Adjustment of biaxial strain in the (100) plane to reach a set volume per atom for Ni3PdSi2Ge2 (Pm)

Calculations with PBEsol in GPAW 26.7.0 were used to find at which biaxial strain in the (100) plane the volume per atom of Ni3PdSi2Ge2 (Pm) came to 13.543 Å³, within 0.020 Å³. The runs were restricted to the following settings: 0, +0.8, +1.6 and +2.4 %.

A first calculation at 0 % yielded 13.214 Å³. +1.6 % was tried next and gave 13.444 Å³. It had been chosen because the value was too low and because stretching a crystal usually gives it more volume. A linear estimate from the last two runs gave about +2.29 %, and the calculation was therefore made at +2.4 %, the nearest setting, yielding 13.552 Å³. The target of 13.543 Å³ was thereby met within the tolerance, and the search ended after three runs.